## Finding the biaxial strain in the (010) plane that gives W3MoO12 (Pmmm) a target volume per atom

This page tracks a search for the biaxial strain in the (010) plane that brings the volume per atom of W3MoO12 (Pmmm) to 13.645 Å³ within 0.030 Å³, with each run done in VASP at the PBEsol level. Only the settings -1.6, -0.8, 0, +0.8 and +1.6 % are available for runs, so the search is limited to these.

The search begins at 0 %, where the value is 13.759 Å³. Our current value is too high. Physics points the way here: stretching a crystal usually gives it more volume. Following that, we moved to -1.6 % and obtained 13.490 Å³. The linear estimate from the last two runs is about -0.68 %. The closest setting we can use is -0.8 %, which yields 13.625 Å³. This lies within the tolerance of the target, so the search ends here, after three runs.